We want the biaxial strain in the (0001) plane that brings the strain normal to the plane of Zr2AgC (P6_3/mmc) to 0.898 %. A deviation of up to 0.090 % is accepted. The runs use PET-OMat-S, in UPET. Runs are only possible at -1, -0.5, +0.5 and +1 %.

Run one, at +0.5 %, returns -0.433 %.

The current value is too low. It is known that a crystal that is stretched in a plane usually gets thinner across it. This points towards -1 %, which gives 0.866 %. This meets the target of 0.898 %. We stop here.